# Finding the pressure at which CF4 (C2/c) has the required minimum direct gap

This section looks for the pressure at which the minimum direct gap of CF4 (C2/c) is 9.97 eV, within 0.02 eV. All runs use vdW-DF-cx in VASP 6.6.1. The crystal structures had been relaxed with HSE06+D3 before these calculations. The accessible settings are limited to 0, 0.5, 1 and 1.5 GPa, and no intermediate values can be run.

The first run, at 1.5 GPa, gives 10.05 eV.

With the first run at the end of the available range and its result too high, all remaining candidates lie on one side. 0.5 GPa is tried next and gives 9.85 eV.

From a linear estimate through the last two runs, the target lies near 1.10 GPa. The run at 1 GPa, the closest available, gives 9.96 eV.

Here the result falls within the tolerance, which concludes the search.

In order of execution, the runs discussed so far are summarized below.

| pressure (GPa) | minimum direct gap (eV) |
|---|---|
| 1.5 | 10.05 |
| 0.5 | 9.85 |
| 1 | 9.96 |